The target is an ionisation energy of 5.92 eV, with a tolerance of 0.02 eV. There are 10 films that contain phosphorus to choose from. Each ionisation energy comes from an HSE06@PBE calculation in GPAW 26.7.0. The crystal structures were relaxed with PBE before these calculations. For reference, the table gives the band gap of all candidates. The numbers are from earlier calculations.

```
candidate        crystal structure                    film  band gap (eV)
Al5P4N(100)                   Imm2                   7.5 Å          2.257
GaInAsP(11-20)                P3m1                   4.1 Å          2.550
AlBPN(11-20)                  P3m1                  11.1 Å          2.271
AlGaTlP3(010)                 Imm2                   8.0 Å          1.796
AlGaInP3(11-20)               P3m1                   4.0 Å          2.754
Al2InAs2P(100)                Imm2                   6.1 Å          1.063
AlGa2AsPN(010)                   –  7 Å, As at the surface          2.497
Al2Ga3AsP4(100)               Imm2                   3.9 Å          2.718
Al2GaIn2P5(010)                 Cm                   6.0 Å          1.327
Al3GaAs3P(010)                  Cm                  10.0 Å          1.506
```

Among films that contain phosphorus, a larger band gap usually goes with a higher ionisation energy. The search uses this to pick the next candidate.

The search starts with AlBPN(11-20). The result is 5.42 eV.

This is too low. So a crystal with a larger band gap is next: AlGaInP3(11-20), with 2.754 eV. It gives 6.17 eV.

A straight line through the last two results puts the target at a band gap of about 2.593 eV. Of the crystals left, GaInAsP(11-20) comes nearest, with 2.550 eV. It gives 5.97 eV.

The linear estimate for the band gap is about 2.499 eV. Of the remaining crystals, AlGa2AsPN(010) is closest, at 2.497 eV. The value is 5.92 eV.

This crystal is the one that was searched for.